Here is how I searched 11 crystals that contain cadmium for a minimum optical phonon frequency of 113.6 cm⁻¹, within 1.0 cm⁻¹. The runs used PBEsol in the unnamed plane-wave code, one candidate at a time.

The table lists the volume per atom of every candidate. These values come from earlier calculations.

```
candidate,volume per atom (Å³)
Al3Cd (P-6m2),17.6
MgCdPb2P4 (I-4),26.4
LiCdAgSiS4 (I-4),20.8
Cd6SeS5 (P-62m),20.4
Cd2HgS3 (Imm2),24.9
MnCdC2O6 (R-3),10.7
Mg2CdHg3O6 (C2/m),14.2
Zn5CdTe5S (P3m1),27.4
Zn3CdSeS3 (R3m),21.3
BeCd4Se5 (I-4),25.3
Cd3Te2Se (Imm2),32.0
```

Earlier results help here. For crystals that contain cadmium, those with a larger volume per atom mostly show a lower minimum optical phonon frequency. So the volume per atom guides the search.

The first run was for BeCd4Se5. It gave a minimum optical phonon frequency of 51.2 cm⁻¹. The result was below the target. So I went to a smaller volume per atom and chose MnCdC2O6 (10.7 Å³). That gave 113.4 cm⁻¹. That matches 113.6 cm⁻¹ within the tolerance. This is the one. It took two runs.